Among 12 crystals that contain magnesium, we want one whose minimum direct gap is 3.3 eV, within 0.1 eV. The minimum direct gap is calculated for each candidate in turn, with TPSS in VASP. Structural relaxation was done separately and earlier, with PBEsol.

Each candidate's mean atomic mass is known beforehand and is listed here.

| candidate | structure | mean atomic mass (u) |
|---|---|---|
| MgZnSi2N4 | Pc | 25.2 |
| Sr2MgWO6 | Fm-3m | 47.9 |
| MgZn2O3 | Cm | 33.8 |
| MgCdC2O6 | R-3 | 25.7 |
| MgZn3O4 | P4/mmm | 35.6 |
| MgPbSeS | P3m1 | 85.6 |
| Mg3Zn2O5 | I4/mmm | 28.4 |
| Mg6Zn2Te7Se | Imm2 | 78.0 |
| KMgAs | P6_3mc | 46.1 |
| Mg3Hg2SeS4 | R3m | 68.1 |
| Mg2HfTiO6 | P4/mmm | 37.1 |
| Mg2ZnO3 | P-3m1 | 27.0 |

Earlier work on crystals that contain magnesium gives a useful rule of thumb: higher mean atomic mass, mostly smaller minimum direct gap. That is what steers the next pick.

We start with MgPbSeS. Its minimum direct gap is 1.9 eV.

The result is below target, so a lower mean atomic mass is called for. Mg3Hg2SeS4 has 68.1 u and comes out at 0.4 eV.

That went the wrong way. Mg3Hg2SeS4 does not follow the rule of thumb, which tells us mean atomic mass is not all that counts. On with the search. We fell short, so the next pick has a lower mean atomic mass. That is MgCdC2O6, with 25.7 u, giving 4.8 eV.

The straight line through the two most recent results hits the target at about 40.2 u in mean atomic mass. Nearest remaining is Mg2HfTiO6, at 37.1 u, giving 1.3 eV.

A straight line through the last two results puts the target at a mean atomic mass of about 30.6 u. Of the crystals left, Mg3Zn2O5 comes nearest, at 28.4 u, and it gives 3.2 eV.

The search is done, since this crystal is the match. Total: five runs.